## Setting the electronic permittivity of ScInW2O8 (P-3m1) through the pressure

For ScInW2O8 (P-3m1), the aim is to find the pressure at which the electronic permittivity becomes 3.69, within 0.03. This was done with r2SCAN, using the unnamed plane-wave code. I should say that runs are possible at 0, 2, 4, 6 and 8 GPa and at nothing in between.

The first setting tried was 0 GPa, and it gave 3.42. Next comes 4 GPa, with a result of 3.71. The reason for this choice is that the first run, at an end of the available settings, gave a value that was too low, which leaves only one side open. This result is close enough to 3.69, so no further runs are needed. The search took two runs in total.